Among 8 films that contain gallium, the search is for one with a surface energy of 0.67 J/m² within 0.05 J/m², using PET-OMat-S+D3(BJ) calculations in UPET 0.3.1, one candidate at a time.

For each candidate, the mean nearest-neighbour distance is already known from earlier calculations:

| candidate | crystal structure | film | mean nearest-neighbour distance (Å) |
|---|---|---|---|
| AlGa4Sb5(11-20) | R3m | 6.6 Å | 2.664 |
| Ga3Fe(100) | P4_2/mnm | 6.2 Å | 2.430 |
| Ga6Sb2AsP3(100) | C2 | 18.4 Å | 2.423 |
| NbGaC2(10-10) | P6_3mc | 8.9 Å | 1.958 |
| GaInBiAs(11-20) | R3m | 6.7 Å | 2.587 |
| GaIn2Sb3(100) | I-4m2 | 6.8 Å | 2.768 |
| GaAlP2(100) | P-4m2 | 9.6 Å | 2.342 |
| Al4GaSb4As(010) | Cm | 4.3 Å | 2.550 |

Among films that contain gallium, a larger mean nearest-neighbour distance has mostly gone with a lower surface energy in earlier results. The choice of candidates follows this trend. Starting with GaInBiAs(11-20), the calculation gives 0.57 J/m². Too low. Next comes Al4GaSb4As(010), whose mean nearest-neighbour distance is smaller, at 2.550 Å, and its result is 0.66 J/m². Here the search stops, since this crystal meets the target within the tolerance.